To find a crystal among 9 crystals of space group R3m that contain oxygen with an effective electron mass of 0.28 mₑ to within 0.01 mₑ, sequential mBJ calculations were carried out in VASP 6.6.1. The crystal structures had been relaxed with PBEsol before these calculations. The following table lists the candidates together with their minimum direct gap, taken from earlier calculations.

| candidate | minimum direct gap (eV) |
|---|---|
| Ga2Cd3O6 | 1.05 |
| ScZnInO4 | 3.41 |
| In2Cd3O6 | 1.79 |
| ScGaO3 | 4.18 |
| KNbO3 | 3.85 |
| ScAgO2 | 3.40 |
| ScZn3InO6 | 3.01 |
| Mg3AlGaO6 | 5.21 |
| Mg3ScGaO6 | 4.66 |

Previous results on crystals of space group R3m that contain oxygen showed the minimum direct gap and the effective electron mass mostly rising together, those with a larger minimum direct gap having a larger effective electron mass. This guided the search. The first candidate was Mg3ScGaO6, with a calculated effective electron mass of 0.67 mₑ. Since the value exceeded the target, the next candidate was chosen with a smaller minimum direct gap. The calculation for In2Cd3O6 (1.79 eV) yielded 0.28 mₑ. This crystal was accordingly the one sought, and no further candidates were examined after two runs.